FePt (P4/mmm): adjusting pressure to reach a required maximum atomic spin moment

In this example, runs with r2SCAN in GPAW 26.7.0 are made at different settings of pressure until the maximum atomic spin moment of FePt (P4/mmm) lies within 0.006 μB of 3.162 μB. All calculations used structures previously relaxed with PBE. Only the settings 0, 5, 10 and 20 GPa can be computed.

Starting at 0 GPa, the calculation gives 3.222 μB. An extreme setting was used first, and the value it produced is above the target. Because no setting lies further out, the search proceeds inward to 5 GPa, which gives 3.189 μB.

A straight line through the last two points puts the target near 9.1 GPa. We run at 10 GPa, the nearest available setting, and obtain 3.161 μB. This agrees with the target of 3.162 μB to within the tolerance, which ends the search after three runs.